### Solution: choosing among crystals of space group Pmm2 that contain phosphorus by Young's modulus

The task is to find, among 10 crystals of space group Pmm2 that contain phosphorus, a crystal whose Young's modulus is 79.4 GPa to within 3.0 GPa. The Young's modulus is computed with PBEsol in the unnamed code, one crystal after another.

Before starting, it helps to collect what earlier calculations tell us about the formation energy of each candidate:

| candidate | formation energy (eV/atom) |
|---|---|
| Al3BAsP3 | -0.3010 |
| GaIn3Sb3P | -0.0878 |
| InBAsP | 0.1295 |
| AlIn3SbAsP2 | -0.1946 |
| In6Sb5P | -0.0761 |
| Al6Sb5P | -0.1699 |
| TaGaCd2P4 | -0.0691 |
| Ga6Sb5P | -0.1393 |
| TaWMo2P4 | -0.7533 |
| AlGa3Bi3P | -0.0004 |

Earlier results for crystals of space group Pmm2 that contain phosphorus show that those with a higher formation energy mostly have a lower Young's modulus. We use this to decide which candidate to try next.

Starting with GaIn3Sb3P, we find a Young's modulus of 63.1 GPa. The result is below target, so Ga6Sb5P, with a lower formation energy of -0.1393 eV/atom, is next. It gives 80.6 GPa. This is the crystal that meets the target of 79.4 GPa, so the search is complete.